The aim is the strain along [010] under uniaxial stress giving SnPbSe2 (Amm2) a volume per atom of 27.65 Å³, within 0.02 Å³, found by rev-vdW-DF2 calculations in Quantum ESPRESSO 7.5. The runs are restricted to -1, 0, +1 and +2 %.

The first run, at 0 %, gives 27.76 Å³. It is known that stretching a crystal usually gives it more volume. As the value obtained so far is too high, -1 % is chosen next and yields 27.65 Å³. As this lies within the tolerance, no further runs are needed. The search took two runs.